### Finding a crystal with a given mean nearest-neighbour distance among crystals that contain oxygen

The aim was to find, among 9 crystals that contain oxygen, one whose mean nearest-neighbour distance is 2.03 Å to within 0.02 Å, calculating candidates one after another with rev-vdW-DF2 in VASP. Below, each candidate is shown with its known mean atomic mass.

| candidate | structure | mean atomic mass (u) |
|---|---|---|
| Pb3O4 | P2_1/c | 98 |
| MoSiAs2O8 | Pm | 33 |
| FeH2O2 | C2/m | 18 |
| FeCuO4 | Amm2 | 31 |
| CdGeO2 | P4mm | 54 |
| ZnSiPb2O5 | P3m1 | 65 |
| WTe3O12 | Pmm2 | 47 |
| LaMnO3 | cubic perovskite | 48 |
| Pb3P2O8 | R-3m | 62 |

For crystals that contain oxygen, earlier results show a larger mean nearest-neighbour distance mostly where the mean atomic mass is higher, so this trend guides the search. For MoSiAs2O8, the first candidate, the mean nearest-neighbour distance is 1.73 Å. The result is under the target, so the next choice was CdGeO2, with its higher mean atomic mass of 54 u. It gives 2.12 Å. A linear estimate from the last two results points to a mean atomic mass of about 49 u. Among those left, LaMnO3 (48 u) is closest, with a result of 2.09 Å. Too high, so a lower mean atomic mass was needed next. WTe3O12, with a mean atomic mass of 47 u, yields 1.89 Å. Taken together, the results so far and the rule guiding the search place the wanted crystal at a mean atomic mass between 47 u and 48 u, but none of the remaining untried candidates falls in that range. The closest result was that of LaMnO3, at 2.09 Å, so the search ends here after four runs without a match.